**Candidates for a target volume per atom among crystals of two elements**

Target: a volume per atom of 16.192 Å³, within 0.200 Å³, among 8 crystals of two elements. Each candidate is calculated separately with EAM in LAMMPS.

Known mean atomic mass of the candidates:

```
candidate,structure,mean atomic mass (u)
Al2Ni,antifluorite,38
CoCu4,C2/m,63
Co2Cu3,Immm,62
CoNi3,I4/mmm,59
Fe4Ni,Fmmm,56
TiAu8,I4/mmm,180
TiW6,Fmmm,164
Ag3Pt,Cmmm,130
```

Earlier results for crystals of two elements show that those with a higher mean atomic mass mostly have a larger volume per atom. This guides the choice of candidates. First, Al2Ni is calculated, giving 14.938 Å³. Below target, so the next choice is CoCu4, with a higher mean atomic mass of 63 u. It yields 11.696 Å³. For CoCu4 the value departs from the target despite its mean atomic mass. Factors other than mean atomic mass play a role, and the search goes on. Since the result falls short of the target, the search turns to TiW6, whose mean atomic mass is higher, at 164 u. Its result is 16.090 Å³. This is within the tolerance of the target, so this crystal is the one sought.